The aim is to identify, from 13 crystals of space group Amm2, a crystal whose mean nearest-neighbour distance equals 2.73 Å with a tolerance of 0.03 Å. Candidates are calculated one after another with vdW-DF-C09 in SIESTA 5.4.2.

The table below lists the previously known mean atomic mass of each candidate.

| candidate | mean atomic mass (u) |
|---|---|
| Mn3CuAu2Sn2 | 107 |
| In4SbAs3 | 101 |
| KLaTi2O6 | 37 |
| Al4SbAs3 | 57 |
| LaHfPt2 | 177 |
| BaTiO3 | 47 |
| Zn3Ag5 | 92 |
| TiAl4Co2Pt | 59 |
| Sr3LaTaAl3O12 | 43 |
| LiBiS2 | 70 |
| Al2PN | 25 |
| Ga4SbAs3 | 78 |
| La2Al4Ag3Au3 | 108 |

Earlier results for crystals of space group Amm2 indicate that those with a higher mean atomic mass mostly also have a larger mean nearest-neighbour distance, and this trend guides the choice of candidates.

The search starts with LaHfPt2, yielding 2.85 Å. With the value too high, a lower mean atomic mass is sought, and La2Al4Ag3Au3 (108 u) is selected. It returns 2.78 Å. A linear estimate from the last two results suggests that the target corresponds to a mean atomic mass near 59 u. The nearest remaining candidate is TiAl4Co2Pt, with 59 u, which yields 2.52 Å. A straight line through the last two results places the target at a mean atomic mass of about 99 u. Of the remaining candidates, In4SbAs3 (101 u) comes closest and gives 2.67 Å. From a linear estimate through the last two points, the target should lie at a mean atomic mass of approximately 118 u. We therefore calculate Mn3CuAu2Sn2 (107 u), the nearest remaining candidate, obtaining 2.73 Å. The target is reproduced within the tolerance, and this crystal is accordingly selected.